The aim is to find the pressure at which SnPb2Se3 (P-3m1) has a mean nearest-neighbour distance of 3.0500 Å (tolerance 0.0040 Å). Calculations were run with PBE in the unnamed code. The available settings are limited to 0, 1, 2, 3 and 4 GPa.

The search begins at 0 GPa, which yields 3.0720 Å.

The current value is too high, and pressure usually brings the atoms closer together. The search therefore continued with 2 GPa, which produced 3.0319 Å.

On a straight-line estimate the target falls at about 1.1 GPa, so the next run is at the nearest setting, 1 GPa. It gives 3.0511 Å.

This is within the tolerance of the target, so the search ends here.

Below is a complete list of the runs described in this section, in chronological order.

```
pressure (GPa)  mean nearest-neighbour distance (Å)
0                                            3.0720
2                                            3.0319
1                                            3.0511
```